To determine the strain along [010] under uniaxial stress that gives WTeS (Pm) a volume per atom of 22.082 Å³ (within 0.010 Å³), I performed calculations with r2SCAN+D3(BJ) in VASP. The available data are limited to the settings -3, -2, -1 and 0 %.

A first calculation at 0 % yields 22.261 Å³.
It is known that stretching a crystal usually gives it more volume. With the current value too high, this points me towards -1 %, where the result is 22.174 Å³.
A linear estimate from the last two results places the target near -2.1 %. I therefore ran at -2 %, the closest setting available, which gives 22.081 Å³.
That is close enough to 22.082 Å³, and the search is complete.